**Computational screening of crystals that contain gallium by elastic constant C44**

One at a time, 12 crystals that contain gallium are calculated with r2SCAN in the unnamed plane-wave code until one gives an elastic constant C44 of 50.96 GPa within 5.00 GPa.

Earlier calculations give the mean nearest-neighbour distance of each candidate, as listed below.

| candidate | structure | mean nearest-neighbour distance (Å) |
|---|---|---|
| AlGa3Sb4 | P-4m2 | 2.659 |
| GaIn3O6 | R-3 | 2.045 |
| MnGaInTe4 | I-4 | 2.684 |
| LaGa2N3 | P-3m1 | 2.253 |
| GaAgPtRu | F-43m | 2.685 |
| AlGa3P4 | P-4m2 | 2.363 |
| YGa3N4 | Pm-3m | 2.231 |
| GaN | zinc blende | 1.948 |
| AlGaIn4N6 | P3m1 | 2.042 |
| Al3GaO6 | R-3 | 1.858 |
| Ga3SbAs2 | I-4m2 | 2.503 |
| Ga3InP4 | P3m1 | 2.384 |

Guided by earlier results for crystals that contain gallium, in which a larger mean nearest-neighbour distance mostly accompanies a lower elastic constant C44, the search picks candidates accordingly. We begin with LaGa2N3, obtaining 57.36 GPa. A larger mean nearest-neighbour distance is needed, and AlGa3P4 (2.363 Å) is calculated next, returning 70.99 GPa. For AlGa3P4, the value departs from the target despite the guidance from mean nearest-neighbour distance. Other factors evidently matter, and the search goes on. Next is Ga3SbAs2, whose mean nearest-neighbour distance of 2.503 Å is larger. Its result is 52.16 GPa. Since this agrees with the target of 50.96 GPa, the search ends with this crystal.